Control of the maximum atomic spin moment of Nb2IrRuO8 (Cmmm) through the strain along [010] under uniaxial stress

The aim was a maximum atomic spin moment of 0.491 μB for Nb2IrRuO8 (Cmmm), within 0.010 μB, by varying the strain along [010] under uniaxial stress. Calculations used PBE in VASP 6.6.1. Only -3, -1.5, 0, +1.5 and +3 % are available as settings for the runs.

We started at 0 %. This gives 0.619 μB.
This is too high. To find the direction, we made a second run at -3 %, which gives 0.486 μB.
This is within the tolerance, and the search ends.
An interpolation between the runs places exactly 0.491 μB at about -2.89 %.